Tuning the effective hole mass of ZnCd3Te4 (Cm) by share of Cd replaced by Mg

At which share of Cd replaced by Mg does the effective hole mass of ZnCd3Te4 (Cm) come to 0.359 mₑ, within 0.009 mₑ? Calculations with LDA in CP2K answer this. Runs are available only at the following settings: 0, 33.3, 66.7 and 100 %.

The search starts at 66.7 %, which gives 0.330 mₑ. Too low so far. To find out which way to move, a second run is done at 0 %, with a result of 0.175 mₑ. The result got further from the target, so the next try is at 100 %, on the other side, with a result of 0.364 mₑ. This result is close enough to the target of 0.359 mₑ, and the search stops after three runs.